This section determines the share of S replaced by Te at which ZrSO (P2_13) attains a longitudinal speed of sound of 4.90 km/s, with a tolerance of 0.01 km/s. All runs use MACE-MPA-0 in MACE 0.3.16. Only the settings 0, 25, 50, 75 and 100 % can be computed.

The first run, at 50 %, gives 5.03 km/s.

The result lies above the target. A single run cannot reveal the trend, so the next run is at 100 %. The value there is 4.90 km/s. With this result the target is met within the tolerance. In total the search took two runs.